Among 12 crystals of space group Pmmm, a crystal with a Fermi velocity of 2.159 ×10⁵ m/s ± 0.100 ×10⁵ m/s is sought. Candidates are calculated one after another using Quantum ESPRESSO 7.5 at the PBEsol level. Values of mean nearest-neighbour distance from earlier calculations are given for all candidates in the following table.

```
candidate  mean nearest-neighbour distance (Å)
TiAlCoPt                                2.5986
FeNi3                                   2.4487
TiTaNb2                                 2.8109
InCuAu2                                 2.8333
MnCoNi2                                 2.4213
CoCu2Pt                                 2.5111
TaCoIrRu                                2.6631
PtIrWMo                                 2.7184
MnCo2Pt                                 2.4473
Nb2GaRh                                 2.6889
NbCoIrRu                                2.6585
TiTaMo2                                 2.6927
```

The choice of candidates is guided by earlier results for crystals of space group Pmmm, in which a larger mean nearest-neighbour distance mostly goes with a higher Fermi velocity. The search begins with Nb2GaRh, giving 4.831 ×10⁵ m/s. As the last result is too high, CoCu2Pt, with a smaller mean nearest-neighbour distance (2.5111 Å), was calculated next and gave 2.588 ×10⁵ m/s. A linear estimate from the last two points places the target near a mean nearest-neighbour distance of 2.4771 Å. The closest remaining candidate is FeNi3, at 2.4487 Å, which yielded 2.735 ×10⁵ m/s. The result for FeNi3 moved away from the target, contrary to the rule of thumb, so the mean nearest-neighbour distance is evidently not the only factor. The search continues. To bring the value down, the search moved to a smaller mean nearest-neighbour distance: MnCoNi2, with 2.4213 Å, gave 1.765 ×10⁵ m/s. A straight line through the last two results put the target at a mean nearest-neighbour distance of about 2.4324 Å. Of the remaining candidates, MnCo2Pt came nearest (2.4473 Å) and gave 2.161 ×10⁵ m/s. The value falls within the tolerance, so the search was stopped at this crystal.